At which share of Pt replaced by Au does the Grüneisen parameter of Pt (fcc) reach 2.90, within 0.03? Calculations with PBEsol in VASP answer this. Only a discrete set of settings can be examined here, namely 0, 25, 50, 75 and 100 %.

A first calculation at 50 % yields 2.79. The result falls short of the target. One run cannot show the direction, so we try 100 % as well and obtain 3.17. By a linear estimate from the two latest runs the target lies at about 64 %, so the next run is made at 75 %, the nearest setting available. It gives 2.90. With this result inside the tolerance, the search is complete. It took three runs.